# Share of Sb replaced by As required for a given density in Al3GaIn2Sb6 (Cm)

At what share of Sb replaced by As does the density of Al3GaIn2Sb6 (Cm) come to 4.640 g/cm³, within 0.010 g/cm³? Calculations with PET-OMat-S in UPET 0.3.1 answer this. Values exist only at 0, 16.7, 66.7, 83.3 and 100 %, with no intermediate settings.

The search starts at 83.3 %, with 4.577 g/cm³. This is too low, and the direction is not yet known, so a second run is made at 16.7 %, giving 4.751 g/cm³. By a straight line through the two latest runs, the target lies at about 59 %, so 66.7 % is next, giving 4.637 g/cm³. The target of 4.640 g/cm³ is thus met within the tolerance.

A complete list of the runs, in the order made, follows.

```
share replaced (%)	density (g/cm³)
83.3	4.577
16.7	4.751
66.7	4.637
```